We search 12 crystals of space group R3m for a transverse speed of sound of 1.793 km/s. The tolerance is 0.080 km/s. Candidates are calculated one at a time with MACE-MPA-0 in MACE.

The following table lists the volume per atom of the candidates. All values come from earlier calculations.

\begin{tabular}{lr}
\hline
candidate & volume per atom (Å³) \\
\hline
TiGe2SnO6 & 13.44 \\
GaInSbAs & 30.18 \\
KTiPI & 27.51 \\
Zn2Cd2HgS5 & 23.95 \\
CaZnO2 & 15.21 \\
Y2ScGaN4 & 12.64 \\
ZnAl3GaCdO8 & 10.55 \\
Si9C & 18.53 \\
La2AgIrSb2 & 27.88 \\
Ti7TaC4 & 13.34 \\
NaScPBr & 24.16 \\
Zr2AuRhSn2 & 22.26 \\
\hline
\end{tabular}

Among crystals of space group R3m, a larger volume per atom mostly goes with a lower transverse speed of sound. Earlier results show this. It guides which candidate to try next.

Starting with Zr2AuRhSn2, we obtain 2.326 km/s. The result is too high. La2AgIrSb2 has a larger volume per atom, namely 27.88 Å³. It comes out at 1.709 km/s. The linear estimate from the last two results is a volume per atom of about 27.11 Å³. Among the remaining candidates, KTiPI is nearest, with 27.51 Å³. The result is 2.192 km/s. The search ends here without a match. From the results so far and the rule that guided the search, the wanted crystal should have a volume per atom between 27.51 Å³ and 27.88 Å³. None of the untried candidates has a volume per atom in that range. The closest result was that of La2AgIrSb2, at 1.709 km/s.